Mean nearest-neighbour distance of AlN (wurtzite) as a function of biaxial strain in the (11-20) plane

At which biaxial strain in the (11-20) plane does the mean nearest-neighbour distance of AlN (wurtzite) reach 1.8721 Å, within 0.0010 Å? Calculations with r2SCAN in the unnamed code answer this. The available settings are limited to -2.25, -1.5, -0.75 and 0 %.

The run at 0 % comes first and gives 1.8881 Å. So far the value was too high. The next setting, −0.75 %, lies on the side indicated by the fact that stretching a crystal usually moves its atoms apart. Its result was 1.8799 Å. A linear estimate from the last two results puts the target near −1.46 %. The closest setting is −1.5 %, which gives 1.8724 Å. This is within the tolerance. The search ends after three runs.

The complete sequence of runs is given in the following table.

| strain (%) | mean nearest-neighbour distance (Å) |
|---|---|
| 0 | 1.8881 |
| −0.75 | 1.8799 |
| −1.5 | 1.8724 |